## Finding the biaxial strain in the (0001) plane at which Si3Ge3N8 (P-6) reaches a chosen band gap

This part asks at which biaxial strain in the (0001) plane the band gap of Si3Ge3N8 (P-6) comes to 5.1 eV, with a tolerance of 0.1 eV. To answer this, calculations were run with GLLB-SC in GPAW 26.7.0. A separate method, PBEsol, was used to relax the crystal structures before these calculations were made. It should be kept in mind that runs are possible only at -2, 0, +1 and +2 %.

At +1 %, the first calculation gives 4.8 eV.
The result lies below the target, but with only one run it is not clear which way to move. A second run at +2 % gives 4.5 eV.
Following a straight line through the last two points, the target should be reached at about 0.0 %. At 0 %, the closest setting available, the result is 5.1 eV.
With this value inside the tolerance, the search is finished.